**Solution: tuning the density of AlGaInN3 (Cmc2_1) through the pressure**

The task is to find the pressure that brings the density of AlGaInN3 (Cmc2_1) to 5.758 g/cm³ within 0.020 g/cm³. I use MACE-MPA-0 in MACE for each run. I can only carry out calculations at 0, 2.5, 5 and 10 GPa and at no other setting.

I start at 0 GPa, which gives 5.571 g/cm³. With the value too low, I use the fact that pressure raises the density and pick 2.5 GPa next. This gives 5.662 g/cm³.

From the last two points, a straight line gives roughly 5.1 GPa. The closest setting I can use is 5 GPa, and it gives 5.746 g/cm³. With this I have met the target of 5.758 g/cm³ after three runs.